To find where the c-axis phonon-limited resistivity at 300 K of TaGa3 (I4/mmm) comes to 44.33 μΩ cm, within 1.00 μΩ cm, we vary the biaxial strain in the (001) plane and calculate each setting with PBEsol in the unnamed code. Only the settings -1.2, 0, +1.2 and +2.4 % are available for calculation.

Starting at 0 %, we get 29.29 μΩ cm.

That is too low, and one run does not show which way to go, so we try +1.2 %. It gives 37.39 μΩ cm.

A straight line through the last two runs reaches the target at about +2.2 %. The nearest available setting is +2.4 %, and it gives 45.03 μΩ cm.

This one is within the tolerance, and the search finishes.